Screening of crystals that contain silicon by transverse speed of sound

The task is to find which of 11 crystals that contain silicon has a transverse speed of sound of 3.8 km/s, within 0.1 km/s. The transverse speed of sound is calculated for one candidate at a time with GFN1-xTB in tblite.

Earlier calculations provide the mean nearest-neighbour distance for every candidate, as given in the following table.

\begin{tabular}{lrr}
\hline
candidate & structure & mean nearest-neighbour distance (Å) \\
\hline
NbSi3C4 & P-4m2 & 1.9414 \\
Si2GeSn3 & P3m1 & 2.5326 \\
Si7Ge3 & R3m & 2.4359 \\
Si4SnC5 & P3m1 & 1.9336 \\
Si7Sn3 & R3m & 2.4453 \\
SiGe & Pm & 2.4457 \\
Si2Ge2Sn & R3m & 2.4941 \\
SiC7 & P3m1 & 1.5788 \\
HfSi5N8 & Pm & 1.7722 \\
Si4PbC5 & I-4m2 & 1.9637 \\
Si5PbC6 & P31m & 1.9509 \\
\hline
\end{tabular}

Previous results for crystals that contain silicon point to an opposing tendency, namely that a larger mean nearest-neighbour distance mostly accompanies a lower transverse speed of sound. This informs the choice. First, Si2Ge2Sn was calculated, giving 2.5 km/s. Too low. Following the rule of thumb, Si7Ge3 was chosen next for its smaller mean nearest-neighbour distance of 2.4359 Å, and it gave 3.7 km/s. This identifies the crystal in question, and no further candidates were examined.